# Finding a crystal with a given volume per atom among crystals that contain oxygen

Take 12 crystals that contain oxygen. We look for a volume per atom of 11.80 Å³, with a tolerance of 0.60 Å³. We calculate one crystal after another with SevenNet-0 in SevenNet.

One thing is known in advance: the mean atomic mass. This table gives it for each candidate.

| candidate | mean atomic mass (u) |
|---|---|
| ZrNbPb2O6 (Pmm2) | 69.5 |
| Eu3InO (Pm-3m) | 117.3 |
| LaScGa2O6 (P4/mmm) | 41.9 |
| GaCd2AgO4 (Aem2) | 58.3 |
| LiTi3O4 (Cmmm) | 26.8 |
| SrRuO3 (I4/mcm) | 47.3 |
| CsAgO (I4/mmm) | 85.6 |
| Sc2Zn2O5 (P6_3/mmc) | 33.4 |
| LuScO3 (P3m1) | 53.6 |
| ScNbO4 (Cmc2_1) | 33.6 |
| YScSi2O7 (C2/m) | 27.5 |
| KNb2BiO6 (I-42m) | 53.0 |

Among crystals that contain oxygen, earlier results link the two properties. A higher mean atomic mass mostly comes with a larger volume per atom. That guides the next choice.

The first candidate is KNb2BiO6. Its volume per atom comes out at 13.41 Å³.

The value is above the target. Next comes a crystal with a lower mean atomic mass: SrRuO3, at 47.3 u. Its result is 12.55 Å³.

Fit a line through the two latest results. It suggests a mean atomic mass of roughly 42.3 u. Among the rest, LaScGa2O6 is closest with 41.9 u. That gives 11.44 Å³.

This is close enough to 11.80 Å³. So this crystal is the one we wanted.